Which of 9 crystals that contain gallium has a maximum zone-centre phonon frequency without LO shift of 256.95 cm⁻¹, within 20.00 cm⁻¹? The maximum zone-centre phonon frequency without LO shift is calculated for one candidate at a time with PET-OMat-S in UPET 0.3.1. Below, each candidate appears with its known mean atomic mass.

| candidate | structure | mean atomic mass (u) |
|---|---|---|
| GaCuW2O8 | P2 | 52 |
| Ga3As2N5 | I-4m2 | 43 |
| YGaN2 | I4_1/amd | 47 |
| Al3Ga3SbAs5 | P3m1 | 66 |
| TiMn2Ga5 | I4/mmm | 63 |
| AlGa4In3N8 | Pm | 48 |
| AlGaInAs3 | Imm2 | 73 |
| Ga3In4As7 | R3m | 85 |
| LuYSc8Ga2N12 | C2/m | 39 |

For crystals that contain gallium, earlier results point to a trend: a higher mean atomic mass mostly comes with a lower maximum zone-centre phonon frequency without LO shift. The choice of candidates follows it.

The search begins with Ga3As2N5, which gives 571.13 cm⁻¹.

Too high. Moving to a higher mean atomic mass, the next choice is Al3Ga3SbAs5 (66 u), which yields 356.96 cm⁻¹.

From a linear estimate through the last two results, the target lies near a mean atomic mass of 77 u. The closest remaining candidate is AlGaInAs3, at 73 u, which gives 348.16 cm⁻¹.

This is too high, so a crystal with a higher mean atomic mass comes next: Ga3In4As7, whose mean atomic mass is 85 u. It gives 245.26 cm⁻¹.

Ga3In4As7 meets the target with 245.26 cm⁻¹, after four runs.